The search covers 12 crystals that contain lanthanum. Goal: a band gap of 1.627 eV, within 0.200 eV. Each candidate is run separately with optB88-vdW in SIESTA 5.4.2.

Candidates and their volume per atom, from earlier calculations:

| candidate | structure | volume per atom (Å³) |
|---|---|---|
| La2In3Pt3 | Amm2 | 23.6 |
| KLaTa2O6 | Fm-3m | 13.2 |
| LaVO4 | I4_1/amd | 15.5 |
| LaSF | P4/nmm | 19.3 |
| LaScNb2O8 | Cm | 13.5 |
| LaAlAu3Si | P2/m | 20.2 |
| LaCd | CsCl type | 29.7 |
| La3ScO6 | R3 | 15.9 |
| K2Sr3La2O7 | Immm | 18.6 |
| LaAlO3 | Imma | 11.2 |
| LaYO3 | C2/m | 15.2 |
| LaAlO3 | I4/mcm | 11.2 |

Among crystals that contain lanthanum, those with a larger volume per atom mostly have a smaller band gap, according to earlier results. The choice follows that. The first candidate is LaAlO3 (I4/mcm). Its band gap comes out as 3.552 eV. Above target, so K2Sr3La2O7 is chosen for its larger volume per atom of 18.6 Å³. It yields 1.902 eV. Joining the last two results by a straight line points to a volume per atom of roughly 19.8 Å³. LaAlAu3Si lies nearest with 20.2 Å³ and yields 0.000 eV. Linear estimate from the last two results: a volume per atom near 18.8 Å³. Of the remaining candidates, LaSF, at 19.3 Å³, comes nearest. Result: 1.516 eV. This is the crystal that was looked for.